# Tuning the volume per atom of Si4Ge4Sn3Pb (Cm) by strain along [010] under uniaxial stress

For Si4Ge4Sn3Pb (Cm), we need the strain along [010] under uniaxial stress at which its volume per atom comes to 25.83 Å³ within 0.01 Å³. We find it with PBEsol runs in GPAW. The available settings are -1, -0.5, 0, +0.5 and +1 %, and runs are limited to these.

A first run at 0 % returns 25.74 Å³. Next comes +0.5 %, chosen because stretching a crystal usually gives it more volume and the value so far is too low. This run gives 25.80 Å³. That moved toward the target without reaching it. Further on, +1 % gives 25.87 Å³. Among the available settings, none meets 25.83 Å³ within the tolerance. The two neighbours +0.5 % and +1 % enclose it, with +0.5 % closest at 25.80 Å³. Linear interpolation between their results gives about +0.71 %.